Selection from crystals that contain phosphorus by elastic constant C33

To identify which of 12 crystals that contain phosphorus reaches an elastic constant C33 of 89.5 GPa within 9.0 GPa, the elastic constant C33 is calculated candidate by candidate with GFN1-xTB as implemented in tblite 0.8.0. The volume per atom of each candidate, known from earlier calculations, is listed in the following table.

```
candidate   structure  volume per atom (Å³)
Al4GaAs4P         R3m                 21.99
AlB3AsP3         P3m1                 14.48
AlGa5As4P2         R3                 23.06
Ga3InP4          P3m1                 23.16
Al4GaAs4P         I-4                 21.96
In3AsP2          P3m1                 27.03
In5AsP4           I-4                 26.86
B4As2PN         P-42m                 10.95
Ga2InP3          P3m1                 23.45
Al3As2P        P6_3mc                 21.50
GaAlP2          P-4m2                 21.92
Al2Ga2BP5         R3m                 19.99
```

For crystals that contain phosphorus, it is known from earlier results that the elastic constant C33 is mostly lower where the volume per atom is larger. This relation served as a guide in the search. A value of 137.0 GPa is found for the first candidate, Al3As2P. To lower the result, a crystal with a larger volume per atom is selected: Ga2InP3 (23.45 Å³). Its calculation yields 138.6 GPa. The result for Ga2InP3 moved away from the target, contrary to the rule of thumb, so the volume per atom alone does not decide the outcome. The search is nevertheless continued. To lower the result, a crystal with a larger volume per atom is selected: In5AsP4 (26.86 Å³). Its calculation yields 85.8 GPa. The target of 89.5 GPa is reached within the tolerance, and the search was completed after three runs with this crystal.